Here it is shown how the pressure can be found at which the volume per atom of Al4In3As4P3 (R3m) equals 23.05 Å³ to within 0.08 Å³. Each run is a calculation with PBE+D3(BJ) in SIESTA 5.4.2. Runs are restricted to a fixed set of settings, namely 0, 1.5, 3 and 4.5 GPa.

The search is started at 0 GPa, where 24.23 Å³ is obtained. A value that is too high has been obtained. As pressure lowers the volume per atom, the next run is made at 3 GPa. This run yields 23.29 Å³. Since the last step was in the right direction but too short, the next run is made at 4.5 GPa, further along. It gives 22.88 Å³. No available setting gives a result within the tolerance. The target, 23.05 Å³, falls between the results of 3 GPa and 4.5 GPa, which are adjacent settings. Of these, 4.5 GPa comes closest, with 22.88 Å³. If a straight line is drawn between the two results, it meets the target at roughly 3.9 GPa.

In the following table, the runs are shown in the sequence in which they were made.

```
pressure (GPa)	volume per atom (Å³)
0	24.23
3	23.29
4.5	22.88
```